Which of 9 oxygen vacancies in crystals that contain oxygen has a defect formation energy of 6.64 eV (tolerance 0.08 eV)? Candidates are evaluated sequentially with r2SCAN in VASP 6.6.1. From earlier calculations, the candidates have the following maximum shifts of a host atom:

```
candidate     crystal structure                                                     defect  max. shift of a host atom (Å)
Si2GeSnO8                  Cmm2  O vacancy (next to 1 Ge, 1 Si and 1 Sn), cell of 23 atoms                           0.39
MgTaNbO6                 P4_2nm                  O vacancy (site 2 of 3), cell of 35 atoms                           0.18
HfWO5                      C2/m         O vacancy (next to 2 Hf and 1 W), cell of 27 atoms                           0.31
Zr2HfTiO8                  Cmm2                  O vacancy (site 2 of 4), cell of 23 atoms                           0.17
Ba2CdWO6                  Fm-3m                                O vacancy, cell of 29 atoms                           0.74
ZnCdO2                      R3m        O vacancy (next to 1 Cd and 3 Zn), cell of 27 atoms                           0.45
ZrTiPb2O6                  Pmm2                 O vacancy (next to 2 Ti), cell of 29 atoms                           0.25
YNbO4                      C2/c                  O vacancy (4-fold site), cell of 23 atoms                           0.09
Ba2LaTaCu2O8             P4/mmm                 O vacancy (next to 2 Ta), cell of 27 atoms                           0.50
```

Candidates are ordered using a trend found earlier for oxygen vacancies in crystals that contain oxygen, in which a larger maximum shift of a host atom mostly goes with a lower defect formation energy. For the O vacancy in ZrTiPb2O6, the first candidate, the calculated defect formation energy is 5.01 eV. The last value lies below the target. Moving to a smaller maximum shift of a host atom, the O vacancy in Zr2HfTiO8 (0.17 Å) is calculated, and 6.94 eV is obtained. Linear estimate: maximum shift of a host atom of about 0.18 Å. Among the remaining candidates, the O vacancy in MgTaNbO6 (0.18 Å) is nearest and yields 6.64 eV. This crystal meets the criterion. The search ends after three runs.